**Screening crystals of space group Pm-3m for a target formation energy**

Which of 11 crystals of space group Pm-3m has a formation energy of -1.69 eV/atom, within 0.07 eV/atom? To find out, the formation energy is calculated with PBE+D3 in CP2K 2026.2, one candidate at a time.

Earlier calculations supply one number per candidate, the volume per atom:

| candidate | volume per atom (Å³) |
|---|---|
| Te3Se5 | 26.1 |
| BaCd3O4 | 16.0 |
| RbNa3F4 | 16.5 |
| Ca3MgO4 | 13.1 |
| Sr3GeO | 26.1 |
| BaCa3O | 29.9 |
| Li3BrO | 12.1 |
| Ca3PbO | 22.6 |
| Li3ClO | 11.3 |
| CaMg3O4 | 11.0 |
| Sr3SnO | 27.4 |

The search is guided by earlier results for crystals of space group Pm-3m, in which a larger volume per atom usually came with a higher formation energy.

For RbNa3F4, the first candidate, the result is -2.65 eV/atom. The result lies below the target. We move to a crystal with a larger volume per atom, Te3Se5 (26.1 Å³), and get 0.09 eV/atom. That is too high, so the next candidate should have a smaller volume per atom: Ca3PbO, at 22.6 Å³. It gives -1.65 eV/atom. That is close enough to the target to end the search, after three runs, with this crystal.